Calculations with PET-MAD-S 1.6 in UPET, made for one candidate at a time, are to find which of 9 crystals of two elements has a density of 5.35 g/cm³, within 0.10 g/cm³.

The following table gives the known mean atomic mass of every candidate.

| candidate | mean atomic mass (u) |
|---|---|
| Sc2Si (P-62m) | 39.33 |
| Al2Cu (antifluorite) | 39.17 |
| Ge3Sn (R3m) | 84.15 |
| Ge5Pb3 (R3m) | 123.09 |
| CuBr (zinc blende) | 71.72 |
| MoAs2 (C2/m) | 81.93 |
| Al2Ga (Immm) | 41.23 |
| NaPb (CsCl type) | 115.09 |
| Ta2S5 (C2/m) | 74.60 |

The choice of candidates rests on earlier results for crystals of two elements: in these, a higher mean atomic mass usually comes with a higher density.

1. Ge5Pb3 is taken first, with a result of 7.08 g/cm³.
2. This is too high, so a crystal with a lower mean atomic mass comes next: Ge3Sn, with a mean atomic mass of 84.15 u. It gives 5.35 g/cm³.

This crystal is therefore the one sought, and the search ends.